This search aims to identify, among 10 crystals that contain platinum, one whose density equals 6.94 g/cm³ within 0.20 g/cm³. The density of each candidate is computed individually with PET-OMat-S in UPET 0.3.1.

The candidates are listed below together with their mean atomic mass, which is known in advance.

<table>
<tr><th>candidate</th><th>structure</th><th>mean atomic mass (u)</th></tr>
<tr><td>SrPtSb</td><td>P-6m2</td><td>134.82</td></tr>
<tr><td>Al5NiPt</td><td>R3m</td><td>55.53</td></tr>
<tr><td>PtSb</td><td>NiAs type</td><td>158.42</td></tr>
<tr><td>MnFePd3Pt3</td><td>Amm2</td><td>126.91</td></tr>
<tr><td>Fe4CoNi2Pt</td><td>P4mm</td><td>74.35</td></tr>
<tr><td>Sr2MnPtO6</td><td>P4/mmm</td><td>52.13</td></tr>
<tr><td>Al6CuPt</td><td>P4/mmm</td><td>52.56</td></tr>
<tr><td>MnFeNi5Pt</td><td>Pmmm</td><td>74.92</td></tr>
<tr><td>Lu3NiPt2Bi3</td><td>Imm2</td><td>177.86</td></tr>
<tr><td>Zr2PdPtSiGe</td><td>Pmm2</td><td>97.44</td></tr>
</table>

In earlier results for crystals that contain platinum, the densities and mean atomic masses mostly rise together: a higher mean atomic mass goes with a higher density. The search draws on this.

The first candidate is SrPtSb, with a calculated density of 8.13 g/cm³. The result lies above the target. Moving to a lower mean atomic mass, the next candidate is MnFePd3Pt3 (126.91 u), which gives 14.11 g/cm³. Against the expected tendency, MnFePd3Pt3 takes the result further from the target. The mean atomic mass evidently does not determine the outcome alone, and the search goes on. Because the result lies above the target, the choice falls on a crystal with a lower mean atomic mass, namely Sr2MnPtO6 (52.13 u). The calculated value is 6.88 g/cm³. This satisfies the tolerance, so the crystal is the one sought. The search required three runs in total.